A search over biaxial strain in the (001) plane for a given volume per atom in Mg3CdHgSe4S (Pm)

We want to find the biaxial strain in the (001) plane at which Mg3CdHgSe4S (Pm) has a volume per atom of 28.26 Å³, within 0.08 Å³. The runs are done with MACE-MPA-0, using MACE. We should keep in mind that runs can only be made at the following settings: -1.2, 0, +1.2 and +2.4 %.

The first run, at 0 %, gives 27.69 Å³. The value so far is too low. Since stretching a crystal usually gives it more volume, the next setting should lie on the side this indicates, and so we take +1.2 %, which gives 28.10 Å³.

That moved toward the target without reaching it. The next run is further on, at +2.4 %, and gives 28.51 Å³. Here the search ends without a match. The settings +1.2 % and +2.4 % are neighbours, and the target of 28.26 Å³ falls between their results, but neither result lies within the tolerance. The closer of the two is +1.2 %, at 28.10 Å³. A straight line between the two results would reach the target at about +1.7 %.